Using UPET with PET-OMAD-S, we search for the share of Te replaced by S that brings the volume per atom of ZnTe (wurtzite) to 26.3 Å³ within 0.4 Å³. Calculations are available only at 0, 16.7, 66.7, 83.3 and 100 %.

The first run, at 66.7 %, gives 21.8 Å³.

Too low, but the trend is not yet known. A second run at 0 % yields 28.0 Å³.

The last two results, joined by a straight line, meet the target near 18 %. At 16.7 %, the closest available setting, the value is 26.4 Å³.

The result lies within tolerance, so the search stops after three runs.